Aim: among 12 crystals of space group I-4m2, find one with a density of 5.302 g/cm³, within 0.060 g/cm³. Candidates are calculated one by one with PBE in GPAW 26.7.0.

The table gives the known mean atomic mass of each candidate.

| candidate | mean atomic mass (u) |
|---|---|
| MgZn2Se2S | 58 |
| ScInGeSe4 | 78 |
| ZnCd2S3 | 64 |
| Ti3Pt3SiGe2 | 100 |
| TaAlSi2O8 | 33 |
| ZnCd2Te3 | 112 |
| LaAlSe3 | 81 |
| AlTlH4 | 39 |
| KFeNiAs2 | 61 |
| YScP2O8 | 27 |
| GeSb2S4 | 63 |
| ZnCd2Se3 | 88 |

The choice of candidate relies on earlier results for crystals of space group I-4m2, in which a higher mean atomic mass mostly came with a higher density.

First run on ZnCd2Te3: 5.543 g/cm³. The result is too high. The next candidate is Ti3Pt3SiGe2, with a lower mean atomic mass of 100 u. It gives 9.442 g/cm³. Ti3Pt3SiGe2 does not follow the rule of thumb: its result is further from the target. Other factors besides the mean atomic mass play a part. Since the value is above the target, YScP2O8 follows, with its lower mean atomic mass of 27 u. It gives 3.870 g/cm³. Straight-line estimate: mean atomic mass 46 u. Next: AlTlH4, at 39 u. Result 4.236 g/cm³. A linear estimate through the last two points gives a mean atomic mass of about 74 u. Candidate ScInGeSe4 (78 u) is nearest and gives 5.273 g/cm³. This crystal is the one sought. Search complete.